I am searching for the share of Ga replaced by In that brings the mean nearest-neighbour distance of Al4Ga3As6P (Cm) to 2.469 Å, within 0.002 Å. Each run is a PBE calculation in VASP. Runs are possible at 0, 33.3, 66.7 and 100 % and at no other setting.

First setting tried: 0 %. Result: 2.455 Å. My starting point was already at the end of the range, and the result there was too low. That leaves only one direction to go, so the next run was 66.7 %, which gave 2.478 Å. The linear estimate from the last two runs is about 41 %. I used 33.3 %, the closest setting, and got 2.468 Å. That matches 2.469 Å within tolerance. Done.